This page follows a search among 10 crystals of space group P2_1 for a mean nearest-neighbour distance of 2.606 Å, within 0.030 Å. Each candidate gets its own PBE calculation in GPAW 26.7.0.

The known mean atomic mass of every candidate appears in the following table.

| candidate | mean atomic mass (u) |
|---|---|
| InNiCuSb | 90 |
| Hf2S3O | 78 |
| GeSnO4 | 43 |
| YNbO4 | 41 |
| SiGeN2O | 29 |
| Co3NiSi4 | 43 |
| YTaO4 | 56 |
| CsAsH2O4 | 34 |
| Al2NiRu | 53 |
| Si3Ge3Sn2 | 67 |

For crystals of space group P2_1, earlier results link a higher mean atomic mass to a larger mean nearest-neighbour distance in most cases, and we pick candidates accordingly.

We start with Al2NiRu, which gives 2.464 Å.

Too low, so we pick Si3Ge3Sn2, with a higher mean atomic mass of 67 u, and get 2.466 Å.

The result is too low. Next comes Hf2S3O, whose mean atomic mass is higher at 78 u, and it yields 2.299 Å.

The result for Hf2S3O moves away from the target, against the rule of thumb, so the mean atomic mass does not decide everything. Since the value is too low, we try InNiCuSb, which has a higher mean atomic mass (90 u). It gives 2.589 Å.

This crystal matches the target of 2.606 Å, and the search ends.